# Search for a target density among crystals that contain tin

Among 12 crystals that contain tin, one with a density of 7.3 g/cm³ within 0.2 g/cm³ is sought. Candidates are calculated one after another using PET-MAD-S 1.6 in UPET 0.3.1.

For each candidate, the mean atomic mass is available in advance:

\begin{tabular}{lrr}
\hline
candidate & structure & mean atomic mass (u) \\
\hline
SnPbSb2 & P-6m2 & 142.4 \\
Si7Ge3Sn2 & Cm & 54.3 \\
ZrTiSn2 & Pmn2\_1 & 94.1 \\
SiGe2Sn3N8 & Pm & 45.8 \\
MgZn3Si2Sn2N8 & C2 & 39.1 \\
MgGeSn2N4 & I-4 & 48.8 \\
Li2Sn5 & P4/mbm & 86.8 \\
La2Au2GeSn & P3m1 & 143.8 \\
Si4SnC5 & Imm2 & 29.1 \\
Zn4SnS5 & I-4m2 & 54.1 \\
LuPtSn & P-62m & 162.9 \\
Si6GeSn & Cm & 45.0 \\
\hline
\end{tabular}

For crystals that contain tin, previous results show a higher density in most cases where the mean atomic mass is higher. This relation directs the search. For the first candidate, La2Au2GeSn, the calculation gives 9.4 g/cm³. The value lies above the target. The search therefore moves to ZrTiSn2, with a lower mean atomic mass of 94.1 u, and obtains 7.2 g/cm³. This crystal thus meets the target of 7.3 g/cm³ within the tolerance and ends the search after two runs.